# Biaxial strain in the (0001) plane as a handle on the mean nearest-neighbour distance of Ga2InP3 (P3m1)

The question is at which biaxial strain in the (0001) plane the mean nearest-neighbour distance of Ga2InP3 (P3m1) reaches 2.3910 Å, within 0.0004 Å. I answered it with PET-OMAD-S calculations in UPET. Keep in mind that runs are only possible at 0, +0.5, +1 and +1.5 %, so the answer has to be one of those settings.

The first run, at 0 %, gives 2.3827 Å.

As the value is too low and stretching a crystal usually moves its atoms apart, the search shifts to +0.5 %. That run gave 2.3853 Å.

Going by a straight line through the previous two points, the target should be near +1.60 %. At +1.5 %, the nearest setting on offer, the result is 2.3908 Å.

This one is inside the tolerance, which ends the search.